We vary the pressure for RuPbO3 (cubic perovskite). The goal is a density of 9.997 g/cm³, within 0.020 g/cm³. The calculations use PBEsol in the unnamed plane-wave code. Only a fixed set of settings is available. These are 0, 2.5, 5, 7.5 and 10 GPa.

At 0 GPa, the first run gives 9.758 g/cm³. The result so far is too low. We know that pressure raises the density. So the next run uses 5 GPa. It gives 10.002 g/cm³. The result agrees with 9.997 g/cm³ within the tolerance. The search ends after two runs. By interpolation between the runs, the value 9.997 g/cm³ lies at about 4.90 GPa.